The task is to find the biaxial strain in the (111) plane at which the density of BAs (zinc blende) reaches 5.377 g/cm³, within 0.010 g/cm³. We answer this with GFN1-xTB calculations in tblite. The available settings are -1.6, -0.8, 0, +0.8 and +1.6 %. Nothing in between can be computed.

At 0 %, our first calculation gives 5.451 g/cm³. A value that is too high has to be corrected, and because stretching a crystal usually lowers its density, the correction means going to +1.6 %. That run gives 5.305 g/cm³.

The linear estimate from the last two runs is about +0.81 %. At +0.8 %, the nearest available setting, we get 5.377 g/cm³. That is close enough to 5.377 g/cm³, and the search ends after three runs.